Exercise: the strain along [010] under uniaxial stress that gives TiNbN2 (C2/m) a chosen uniaxial stress

The uniaxial stress of TiNbN2 (C2/m) is to reach -4.06 GPa, within 0.50 GPa, by a suitable choice of strain along [010] under uniaxial stress. Calculations with rSCAN in VASP 6.6.1 find it. The search is restricted to -1.5, -0.75, +0.75 and +1.5 %, since no other settings can be run.

The first run, at +1.5 %, gives 5.58 GPa. With the value too high and given that more stretching needs more tensile stress, the search moves to -0.75 %. Result: -2.81 GPa. The last step pointed the right way but stopped short. At -1.5 %, further on, the result is -5.50 GPa. Between -1.5 % and -0.75 % the result passes -4.06 GPa, but no available setting lies within the tolerance. Best: -0.75 %, giving -2.81 GPa. A straight line through the two results gives about -1.10 % for -4.06 GPa.

The following table summarizes every run described above, in order.

```
strain (%)	uniaxial stress (GPa)
1.5	5.58
-0.75	-2.81
-1.5	-5.50
```